A survey of films that contain tellurium in search of a wanted electron affinity

The question here is which of 9 films that contain tellurium has an electron affinity of 3.650 eV, within 0.020 eV. The electron affinity is calculated with LAK in VASP, one candidate at a time. Before these calculations, all structures were relaxed with PBE. The following table gives the band gap of the candidates, as found in earlier calculations.

| candidate | crystal structure | film | band gap (eV) |
|---|---|---|---|
| HgTe(110) | zinc blende | 14.1 Å | 0.4 |
| Mg3Te2S(10-10) | – | 12 Å, S at the surface | 3.1 |
| Pb2TeSe(11-20) | R-3m | 9.0 Å | 1.4 |
| CdTe(110) | zinc blende | 7.0 Å | 1.8 |
| HfSiTe4(110) | Cmc2_1 | 3.8 Å | 1.8 |
| Zn3Cd2TeSe4(100) | Imm2 | 6.3 Å | 2.0 |
| CdHgTeS(11-20) | – | 8 Å, Te at the surface | 1.0 |
| NaBiTeSe(11-20) | R3m | 6.5 Å | 0.8 |
| MgCd4TeS4(100) | I-4m2 | 8.6 Å | 1.5 |

The choice is guided by a trend seen in earlier results for films that contain tellurium: a larger band gap mostly comes with a smaller electron affinity. The search opens with MgCd4TeS4(100), whose electron affinity is 3.921 eV. Being above the target, this points to a larger band gap, so we try CdTe(110) at 1.8 eV. It yields 3.663 eV. This is the crystal that was sought, so the search ends here.